## Which biaxial strain in the (001) plane gives TiNb2N3 (C2/m) the wanted density

For TiNb2N3 (C2/m), the biaxial strain in the (001) plane is varied until the density comes within 0.01 g/cm³ of 7.36 g/cm³. All runs use PET-OMat-S in UPET. Only -3.6, -2.4, -1.2 and 0 % can be used as settings.

The first calculation is done at 0 %. It gives 7.22 g/cm³.

The last result was too low. The choice of the next setting follows from the fact that stretching a crystal usually lowers its density. That setting is -2.4 %. It yields 7.36 g/cm³. The result of 7.36 g/cm³ at -2.4 % meets the target of 7.36 g/cm³. In total the search needed two runs.